# Searching crystals that contain fluorine for a target minimum direct gap

Which of 13 crystals that contain fluorine has a minimum direct gap of 7.1 eV, within 0.2 eV? We calculate the minimum direct gap candidate by candidate with WC in FLEUR. We take the crystal structures as relaxed with PBEsol and do not relax them again. We start from the mean atomic mass, which is known for all candidates:

| candidate | mean atomic mass (u) |
|---|---|
| Cs2InBiF6 (Fm-3m) | 70.4 |
| BaAgTeF (P4/nmm) | 97.9 |
| SnF2 (fluorite) | 52.2 |
| ZnF2 (rutile) | 34.5 |
| CdF2 (P3_121) | 50.1 |
| Cs2NaYF6 (Fm-3m) | 49.2 |
| MgF2 (rutile) | 20.8 |
| Ba3Y2O5F2 (I4/mmm) | 59.0 |
| RbNaF2 (R-3m) | 36.6 |
| Cs2CuBiF6 (Fm-3m) | 65.2 |
| Cs2LiGaH4F2 (C2/m) | 38.5 |
| CaClF (P4/nmm) | 31.5 |
| SrBrF (P4/nmm) | 62.2 |

Among crystals that contain fluorine, a higher mean atomic mass has mostly gone together with a smaller minimum direct gap in earlier results, and the search makes use of this.

We begin with SrBrF and find 5.0 eV.

The result lies below the target. We move to a lower mean atomic mass and choose Cs2LiGaH4F2 (38.5 u), which yields 2.4 eV.

Against the rule of thumb, Cs2LiGaH4F2 takes us further from the target, so the mean atomic mass alone does not decide. The search goes on. To raise the result, we pick MgF2, whose mean atomic mass is lower at 20.8 u. The calculation gives 6.9 eV.

The value meets the target of 7.1 eV within the tolerance, so this crystal is the one we want.